Surface energy of films that contain tantalum and selection of a candidate

This search concerns 9 films that contain tantalum, of which one with a surface energy within 0.07 J/m² of 2.94 J/m² is to be found. Each candidate is evaluated separately in Quantum ESPRESSO with PBE.

For each candidate, the mean nearest-neighbour distance has been obtained in earlier calculations. These values are listed here.

| candidate | crystal structure | film | mean nearest-neighbour distance (Å) |
|---|---|---|---|
| TaC(11-20) | P6_3/mmc | 7.4 Å | 2.10 |
| TaCrO4(100) | Cmmm | 6.5 Å | 1.89 |
| ScTaO4(001) | P2/c | 10.3 Å | 1.94 |
| TaNO(001) | P2_1/c | 10.3 Å | 1.97 |
| ZrTaC2(110) | P4/mmm | 6.9 Å | 2.23 |
| TaSiC2(10-10) | P6_3mc | 5.6 Å | 1.89 |
| ZrTaCN(11-20) | P3m1 | 9.4 Å | 2.16 |
| TaMo4(010) | Fmmm | 9.1 Å | 2.70 |
| TiTa2W3(100) | P2/m | 11.2 Å | 2.67 |

Earlier results for films that contain tantalum show that those with a larger mean nearest-neighbour distance mostly have a higher surface energy. This is used to guide the choice of candidates.

A first calculation for TaNO(001) gave a surface energy of 1.56 J/m². Being below the target, the result points to a larger mean nearest-neighbour distance. For TiTa2W3(100) (mean nearest-neighbour distance 2.67 Å), the calculation gave 3.19 J/m². As the last result is too high, ZrTaCN(11-20), with a smaller mean nearest-neighbour distance (2.16 Å), was calculated next and gave 2.90 J/m². The result lies within the tolerance, and the crystal is taken as the one that was looked for.